### Finding a crystal with a chosen static permittivity among crystals that contain fluorine

Which of 11 crystals that contain fluorine has a static permittivity of 9.76, within 0.20? To find out, the static permittivity was calculated for one candidate after another with PBE+D3(BJ) in Quantum ESPRESSO.

Earlier calculations give the band gap for every candidate, as shown in the following table.

```
candidate         band gap (eV)
NaF (rock salt)            6.26
MgB2F8 (P-3m1)             8.14
AlF3 (ReO3 type)           7.64
AlOF (Pmmn)                5.53
CdF2 (fluorite)            2.93
CsF (rock salt)            5.43
MgF2 (CdI2 type)           6.78
SnF4 (I4/mmm)              3.14
BiTeF (P6_3mc)             0.99
CaF2 (fluorite)            7.27
LiAsNF (R3m)               1.45
```

Earlier results for crystals that contain fluorine show that those with a larger band gap mostly have a lower static permittivity, and this was used to guide the choice of candidates. For the first candidate, AlF3, the static permittivity is 4.83. The result falls short of the target, so NaF was chosen for its smaller band gap (6.26 eV). It gives 4.90. Since the result is too low, I moved to CsF, whose band gap is smaller at 5.43 eV, and this gives 9.72. This is within the tolerance, so this crystal is the one that was being looked for.